Which of the crystals of three elements has the Young's modulus we want?

Which of 8 crystals of three elements has a Young's modulus of 87 GPa, within 8 GPa? I calculate the Young's modulus with MACE-MPA-0 in MACE, one candidate at a time.

Earlier calculations give the volume per atom for each candidate, as listed here.

\begin{tabular}{lrr}
\hline
candidate & structure & volume per atom (Å³) \\
\hline
TaNbAs4 & P2/m & 18.15 \\
NaYBi & I4/mmm & 28.92 \\
In3SbAs2 & I-4m2 & 31.84 \\
CoNi2Ru & Cmmm & 11.86 \\
ScTaO4 & Cmmm & 12.17 \\
Ba4Se3O & Pm-3m & 34.12 \\
TaSbO5 & P1 & 14.23 \\
Al5InN6 & P31m & 11.41 \\
\hline
\end{tabular}

In earlier results for crystals of three elements, the volume per atom and the Young's modulus mostly move in opposite directions: a larger volume per atom usually means a lower Young's modulus. I let this guide the search.

My first calculation is for TaSbO5, which gives 212 GPa. This is too high, so I take a crystal with a larger volume per atom next: NaYBi, whose volume per atom is 28.92 Å³. It gives 57 GPa. This is too low, so I take a crystal with a smaller volume per atom next: TaNbAs4, whose volume per atom is 18.15 Å³. It gives 201 GPa. At this point I have to report that the search found nothing. From the rule I followed and the results collected, the volume per atom of the wanted crystal should lie between 18.15 Å³ and 28.92 Å³. No candidate still on my list has a volume per atom in that range. For comparison, the closest result was NaYBi's, 57 GPa.